Tuning the volume per atom of Al2Cu (I4/mcm) by biaxial strain in the (110) plane

For Al2Cu (I4/mcm), the volume per atom should reach 14.97 Å³, give or take 0.02 Å³. The setting varied is the biaxial strain in the (110) plane, and each run uses PBEsol in VASP. Runs are available only at the following settings: 0, +1, +2 and +3 %.

The first run, at 0 %, gives 14.48 Å³.

At this point the value is too low. We know that stretching a crystal usually gives it more volume. Following that, the next choice is +2 %, and the result is 14.81 Å³.

The last two runs, joined by a straight line, give an estimate of about +3.0 %. The next run therefore goes to +3 %, the nearest available setting, giving 14.96 Å³.

That falls within the tolerance, which completes the search in three runs.